We ask at which share of Ti replaced by Ta the longitudinal speed of sound of TiB2 (P6/mmm) reaches 9.283 km/s, within 0.200 km/s, and answer this with calculations using PBEsol in VASP. Runs are available at 0, 33.3, 66.7 and 100 % and at no other settings.

The search starts at 100 %, where the result is 6.972 km/s. With the first run at the edge of the range and its value too low, every remaining candidate lies on one side. The search turns to 66.7 % and obtains 7.987 km/s. A straight line through the last two runs reaches the target at about 24 %. The nearest available setting is 33.3 %, and it gives 9.295 km/s. This is within the tolerance of the target value, so the search ends.